Setting the pressure to reach a wanted change in volume per atom for AlRuBi2O6 (Fm-3m)

Here is a search problem. For AlRuBi2O6 (Fm-3m), at which pressure does the change in volume per atom come to -1.81 % within 0.10 %? The runs use PBEsol in VASP. For this exercise, a calculation can be done at 2, 4, 6 and 8 GPa, but not in between or beyond these values.

The first run, at 2 GPa, gives -0.96 %.

We began at one end of the range and got a value above the target. The search can only continue in one direction now. Trying 4 GPa gives -1.87 %. This meets the target of -1.81 % within the tolerance, which took two runs in all.